Search over biaxial strain in the (001) plane for a wanted volume per atom of Si5SnC6 (Cm)

For Si5SnC6 (Cm), the biaxial strain in the (001) plane was sought at which the volume per atom equals 10.79 Å³, within 0.03 Å³. The answer was obtained from SevenNet-l3i5 calculations in SevenNet. Only -3, -2, -1 and 0 % are available as settings for these runs.

The first run, at 0 %, gave 11.33 Å³. So far the value is too high. The next setting, −1 %, was picked on the side indicated by the fact that stretching a crystal usually gives it more volume, and it gave 11.15 Å³. A straight line through the last two runs reaches the target at about −3.0 %. The nearest available setting, −3 %, was run next and gave 10.79 Å³. The tolerance is met by this value, so the search was concluded.